Target minimum direct gap: a search among crystals that contain nitrogen

The question is which of 12 crystals that contain nitrogen has a minimum direct gap of 1.3 eV, within 0.1 eV. We calculate the minimum direct gap one candidate at a time with MS2 in GPAW. Before these calculations, the structures were relaxed with a different method, PBE.

Each candidate's mean atomic mass is known beforehand and is listed here.

```
candidate             mean atomic mass (u)
ScAlN2 (R3m)                          25.0
InAlN2 (P3m1)                         42.5
YAlGa2N4 (Cm)                         38.9
Sc2GaInN4 (Cmmm)                      41.3
ScN (rock salt)                       29.5
Si3N4 (P6_3/m)                        20.0
B2PN (R3m)                            16.7
GaIn2BN4 (Pm)                         45.8
LiZnN (half-Heusler)                  28.8
Sc2AlBN4 (Cm)                         23.0
Si3N4 (Fd-3m)                         20.0
Al4PN3 (Pm)                           22.6
```

Among crystals that contain nitrogen, those with a higher mean atomic mass mostly have a smaller minimum direct gap, judging by earlier results. That shapes which candidate we try.

For the first candidate, Sc2GaInN4, the minimum direct gap is 0.6 eV. We fell short, so the next pick has a lower mean atomic mass. That is ScN, with 29.5 u, giving 1.3 eV. Done. ScN gives 1.3 eV, close enough to 1.3 eV, and it took two runs.